This search looks for the strain along [1-100] under uniaxial stress that brings the uniaxial stress of Li2TaNbO6 (R-3) to -2.158 GPa, to within 0.400 GPa, using PW91 calculations in SIESTA 5.4.2. The workflow accepts -2, -1, +1 and +2 % as settings and no others.

Starting at -2 %, the run returns -4.351 GPa. +1 % is chosen next because the value is too low and more stretching needs more tensile stress. The calculation returns 2.094 GPa.

The linear estimate from the last two runs is about -1.0 %. The run at -1 %, the closest available setting, gives -2.217 GPa. With this result inside the tolerance, the workflow finishes after three runs.